Search over biaxial strain in the (001) plane for a target mean nearest-neighbour distance of TiWSi2 (Pmc2_1)

I wanted to find the biaxial strain in the (001) plane at which TiWSi2 (Pmc2_1) had a mean nearest-neighbour distance of 2.5395 Å, to within 0.0040 Å, and ran PBEsol calculations in CP2K 2026.2 to find it. Only the settings 0, +1, +2 and +3 % were available for runs, so I could not check anything in between.

The starting point was 0 %, and the run there gave 2.4908 Å. Since stretching a crystal usually moves its atoms apart and the current value was too low, the next run went to +2 %. That run gave 2.5377 Å. The result was within the tolerance, which ended the search after two runs.